In this example, the question is at which biaxial strain in the (0001) plane the Fermi velocity of NiCu3 (R-3m) reaches 5.288 ×10⁵ m/s, within 0.007 ×10⁵ m/s. To answer it, we run calculations with PBE in Quantum ESPRESSO. Before you choose, check which settings are available. The calculations exist only for -1, -0.5, 0, +0.5 and +1 %.

To begin, a run at 0 % yields 5.300 ×10⁵ m/s. That is too high. With only one run, we do not yet know which way to go, so a second run is made at +1 %. It gives 5.231 ×10⁵ m/s. Now the target is bracketed by the runs at 0 % and +1 %. We choose +0.5 %, which lies in between, and get 5.265 ×10⁵ m/s. No setting gives a result within the tolerance. The two neighbours 0 % and +0.5 % have results on either side of the target of 5.288 ×10⁵ m/s, and 0 % is the closer of them with 5.300 ×10⁵ m/s. A straight line between the two results would meet the target at about +0.17 %.